Calculations with GLLB-SC, performed in GPAW 26.7.0, are used to find the biaxial strain in the (001) plane at which CdS (zinc blende) has a minimum direct gap of 2.25 eV, allowing a deviation of 0.01 eV. Before these calculations, the structures had been relaxed with PBEsol. Calculations are available only at the settings 0, +1.5, +3 and +4.5 %.

The initial run is made at 0 % and gives 2.36 eV. First run: extreme setting, value too high. Only the settings on one side remain, so +3 % comes next. Result: 2.14 eV. The last two results, joined by a straight line, point to about +1.5 %. Since the nearest available setting is +1.5 %, the next run is made there. It gives 2.24 eV. This is close enough to the target of 2.25 eV, and the search stops.

The table below lists all runs described above, in the order in which they were carried out.

| strain (%) | minimum direct gap (eV) |
|---|---|
| 0 | 2.36 |
| 3 | 2.14 |
| 1.5 | 2.24 |